Calculations with r2SCAN in VASP are used to search 9 crystals that contain silicon for one whose median optical transition energy comes to 4.693 eV, allowing a deviation of 0.300 eV, with one candidate calculated at a time. For each of the candidates, the minimum direct gap is known from previous calculations, as summarised in the table that follows.

```
candidate                  minimum direct gap (eV)
Cu2SiSe3 (Cc)                                0.689
Mg2SiSnAs4 (I-4)                             1.552
Zn4SiGeO8 (I-4)                              3.043
GeSiO3 (cubic perovskite)                    2.828
Si2PN3 (P2_1)                                2.748
MgSiAs2 (I-42d)                              1.522
MgSiO3 (Cmcm)                                6.023
Si5SnN8 (Pm)                                 3.725
SiPb6O8 (F-43m)                              2.791
```

Earlier results for crystals that contain silicon show that those with a larger minimum direct gap mostly have a higher median optical transition energy, and this trend guides the choice of candidates. For the first candidate, Cu2SiSe3, the result is 3.871 eV. This falls short of the target, and the search therefore turns to a crystal with a larger minimum direct gap, namely MgSiAs2 (1.522 eV). Its result is 4.536 eV. This crystal thus meets the target of 4.693 eV, which concludes the search.